Which share of Ge replaced by Si gives Ge2Pb (P-6m2) a volume per atom of 26.805 Å³, within 0.200 Å³? Runs with PBE in VASP are carried out until this is settled. The setup permits calculations at 0, 12.5, 62.5, 75 and 100 %, and no other values can be chosen.

Starting at 12.5 %, the value comes out as 29.586 Å³. Too high so far. To find out which way the value moves, we try 75 % and obtain 27.636 Å³.

The value moved toward the target without reaching it. Continuing in the same direction, 100 % gives 26.860 Å³. This result lies within the tolerance of the target, and the search ends here.